Among 14 crystals with the zinc-blende structure, we search for one with a Debye temperature of 139.4 K, within 10.0 K, calculating each candidate in turn with CHGNet 0.3.0 in the chgnet package. Earlier work has calculated the volume per atom for all candidates. The table lists them.

```
candidate  volume per atom (Å³)
MgTe                       34.4
ZnS                        20.2
InAs                       29.6
CuCl                       19.7
BAs                        14.2
HgS                        27.0
GaSb                       30.0
GeC                        12.2
SiC                        10.5
CdS                        26.2
CdSe                       29.9
HgSe                       30.9
TlAs                       31.6
AlAs                       23.6
```

The search draws on a trend in earlier results for crystals with the zinc-blende structure. Those with a larger volume per atom mostly show a lower Debye temperature. TlAs goes first, with a Debye temperature of 61.4 K. The result falls short. The next candidate, HgS, has a smaller volume per atom of 27.0 Å³ and yields 156.4 K. Too high. We turn to InAs, whose volume per atom is larger at 29.6 Å³, and obtain 140.5 K. This crystal fits the target, and the search finishes after three runs.